Searching crystals of space group Pm that contain antimony for a wanted bulk modulus

Here we have 14 crystals of space group Pm that contain antimony, and we look for one with a bulk modulus of 43.03 GPa, within 0.90 GPa. The bulk modulus is calculated for one candidate at a time with PBE in VASP. Before we start, it helps to look at the formation energy of each candidate. These values come from earlier calculations:

```json
[
  {"candidate": "Ga3InSb4", "formation energy (eV/atom)": -0.13},
  {"candidate": "TaSbO5", "formation energy (eV/atom)": -2.03},
  {"candidate": "Cs3KAg2Sb2", "formation energy (eV/atom)": -0.40},
  {"candidate": "Al2In2Sb2AsP", "formation energy (eV/atom)": -0.19},
  {"candidate": "Al3GaSb2AsP", "formation energy (eV/atom)": -0.29},
  {"candidate": "Al2Ga2SbAs3", "formation energy (eV/atom)": -0.33},
  {"candidate": "AlInSbAs", "formation energy (eV/atom)": -0.21},
  {"candidate": "In4SbAs2P", "formation energy (eV/atom)": -0.19},
  {"candidate": "AlGa2InSb4", "formation energy (eV/atom)": -0.14},
  {"candidate": "Al2In2SbAs2P", "formation energy (eV/atom)": -0.29},
  {"candidate": "AlInSbP", "formation energy (eV/atom)": -0.20},
  {"candidate": "Al4SbAs2P", "formation energy (eV/atom)": -0.41},
  {"candidate": "Ga3In3SbAs5", "formation energy (eV/atom)": -0.23},
  {"candidate": "Al2Ga2Sb3As", "formation energy (eV/atom)": -0.21}
]
```

Earlier results tell us something useful about crystals of space group Pm that contain antimony: when the formation energy is higher, the bulk modulus is mostly lower. This guides which candidate we pick.

We begin with Al2Ga2SbAs3, and the result is 59.85 GPa. That is too high, so next we try a crystal with a higher formation energy: Ga3InSb4, whose formation energy is −0.13 eV/atom. It gives 42.12 GPa. With a straight line through the last two results, the target should be at a formation energy of about −0.14 eV/atom. Nearest to that among the rest is AlGa2InSb4, at −0.14 eV/atom, which gives 42.85 GPa. This crystal meets the target of 43.03 GPa, so no more candidates need to be checked. In total the search took three runs.